Calculations with PBE in CP2K 2026.2 are used to find a suitable shear strain between [010] and [001] for BaSrZr2O6 (Amm2). The target is a band gap of 3.48 eV. The tolerance is 0.01 eV. PBEsol was used for an earlier relaxation of the crystal structures. Runs are possible only at the following settings: 0, +1.5, +3 and +4.5 %.

The search starts at +1.5 %. The result is 3.37 eV.

The value is too low. One run is not enough to know which way to go. A second run at +4.5 % provides this. It gives 3.47 eV.

The target of 3.48 eV is reached within the tolerance. The search stops after two runs.